### Target density for Si5PbN8 (R-3m): a search over the biaxial strain in the (0001) plane

I looked for the biaxial strain in the (0001) plane at which the density of Si5PbN8 (R-3m) reaches 5.361 g/cm³, within 0.020 g/cm³, by calculating it with GFN1-xTB in tblite. Only 0, +1.5, +3 and +4.5 % can be used as settings.

A first run at 0 % results in 5.591 g/cm³. I found the value to be too high. As stretching a crystal usually lowers its density, the next setting to try was +3 %, and it gave 5.351 g/cm³. That is close enough to the target of 5.361 g/cm³, and no further runs were needed.